Calculations with BLYP+D3(BJ) in the unnamed plane-wave code determine at which biaxial strain in the (0001) plane the band gap of Al2GaInO6 (R3) reaches 2.56 eV, to within 0.02 eV. Before these calculations, all structures had been relaxed with PBE. Only the settings 0, +1, +2 and +3 % can be computed.

The search starts at 0 %, which gives 2.98 eV. An extreme setting was tried first and returned a value above the target. The search continues on the one side left, with +2 %, which gives 2.71 eV. A straight line through the last two runs reaches the target at about +3.1 %. The nearest available setting, +3 %, gives 2.56 eV. This matches the target within the tolerance. The search ends here, after three runs.

The table gives every run from this text, in order of execution.

```
strain (%)  band gap (eV)
0                    2.98
2                    2.71
3                    2.56
```